The aim is to find which of 9 films that contain bromine has an electron affinity of 2.100 eV, within 0.090 eV. The electron affinity is calculated with PBE in GPAW, one candidate at a time. The mean nearest-neighbour distance of each candidate is known from earlier calculations:

| candidate | crystal structure | film | mean nearest-neighbour distance (Å) |
|---|---|---|---|
| RbKIBr(110) | P4/mmm | 3.5 Å | 3.5379 |
| Na3BrCl2(11-20) | P-6m2 | 8.0 Å | 2.7279 |
| CsPbBr3(010) | Pnma | 7.0 Å | 3.0302 |
| Cs2CaZnBr6(110) | Fm-3m | 15.7 Å | 2.8392 |
| CrCuAsBr(11-20) | R3m | 3.7 Å | 2.4284 |
| NaAgBrCl(11-20) | R3m | 4.1 Å | 2.5097 |
| PbSbBrO2(100) | I4mm | 5.9 Å | 2.3587 |
| TlBr(001) | rock salt | 16.9 Å | 3.2719 |
| CsLiBr2(100) | P4/nmm | 15.7 Å | 2.8231 |

In films that contain bromine, earlier results link a larger mean nearest-neighbour distance mostly to a smaller electron affinity. This trend guides which candidate comes next.

The search begins with PbSbBrO2(100), at 4.066 eV.

The result is too high. Next is CsPbBr3(010), whose mean nearest-neighbour distance is larger (3.0302 Å), giving 3.127 eV.

Too high, so we move to a larger mean nearest-neighbour distance: TlBr(001), with 3.2719 Å, gives 2.983 eV.

Since the value exceeds the target, RbKIBr(110) follows, with a larger mean nearest-neighbour distance (3.5379 Å) and a result of 1.672 eV.

Of the values computed in four runs, the one for RbKIBr(110) (1.672 eV) came closest. By those results and the search rule, the wanted crystal should have a mean nearest-neighbour distance between 3.2719 Å and 3.5379 Å. No untried candidate falls there, so the search ends without a result.